Let's search 10 crystals of three elements for one whose Debye temperature comes to 205.1 K, within 8.0 K, calculating one candidate at a time with r2SCAN in GPAW.

For every candidate, we already know the mean atomic mass, listed here:

| candidate | mean atomic mass (u) |
|---|---|
| Hg4TeSe3 (P-43m) | 146 |
| Ga2TeS2 (I4_1md) | 66 |
| Pb4Se3S (Pm-3m) | 137 |
| Pb2SeS (R-3m) | 131 |
| CaSnPb2 (P4/mmm) | 143 |
| InAlSb2 (P3m1) | 96 |
| Ga3SbP2 (I-4m2) | 65 |
| NaAlSe2 (I-42d) | 52 |
| TlAgS2 (I-42d) | 94 |
| NaBeAs (P6_3/mmc) | 36 |

Because earlier results for crystals of three elements show a higher mean atomic mass mostly paired with a lower Debye temperature, the mean atomic mass guides which candidate to try.

We start with CaSnPb2, whose Debye temperature comes out as 162.9 K. Below the target. Next is Pb2SeS, whose mean atomic mass is lower at 131 u, giving 216.7 K. Taking a straight line through the last two results, the target lands at a mean atomic mass near 134 u, so we try Pb4Se3S, at 137 u, and get 208.7 K. This is the crystal that meets 205.1 K, and we stop.